For Al (P6_3/mmc), the pressure is varied until the lattice parameter c comes to 9.070 Å within 0.010 Å. Method: rSCAN, program: GPAW. Runs are possible only at the following settings: 0, 1.5, 3 and 6 GPa.

A first run at 0 GPa gives 9.315 Å. The value so far is too high. Since pressure usually shortens the lattice parameters, the next setting was taken on the side this indicates: 1.5 GPa, which gave 9.249 Å. The linear estimate is about 5.6 GPa. Nearest setting: 6 GPa. Result: 9.074 Å. This meets the target of 9.070 Å within the tolerance. No further runs were made.